## Value of the biaxial strain in the (010) plane for a chosen band gap in KScSn2O6 (Pmm2)

Which biaxial strain in the (010) plane gives KScSn2O6 (Pmm2) a band gap of 1.365 eV, within 0.010 eV? Runs with PBE in CP2K settle the question. Calculations are available only at the following settings: -1.5, -0.75, 0, +0.75 and +1.5 %.

A first run is made at 0 %. It gives 1.458 eV. This is too high, and one run does not show which way to go. A second run at +1.5 % gives 1.319 eV. By a linear estimate, the target lies at about +1.00 %. The next run uses the nearest available setting, +0.75 %, and gives 1.390 eV. No available setting meets the target of 1.365 eV. The results for the neighbouring settings +0.75 % and +1.5 % bracket it, but neither lies within the tolerance. The closest is +0.75 %, with 1.390 eV. A straight line between the two results reaches the target at about +1.01 %.

The table lists each of these runs in sequence.

```
strain (%)	band gap (eV)
0	1.458
1.5	1.319
0.75	1.390
```